# The density of InSb (rock salt) as a function of share of In replaced by Ga

This exercise finds the share of In replaced by Ga giving InSb (rock salt) a density of 6.966 g/cm³, within 0.010 g/cm³. All runs are r2SCAN calculations in VASP 6.6.1. Only the settings 0, 25, 50, 75 and 100 % are available for runs.

At 50 %, the first calculation yields 6.809 g/cm³. Since the value is too low and the direction is unknown, we try 100 %. This gives 6.736 g/cm³. The result moved away from the target, so we switch to 25 % on the other side and get 6.878 g/cm³. Still on the same side of the target, we go on to 0 %. This gives 6.962 g/cm³. The result lies within the tolerance, and the target of 6.966 g/cm³ is met after four runs.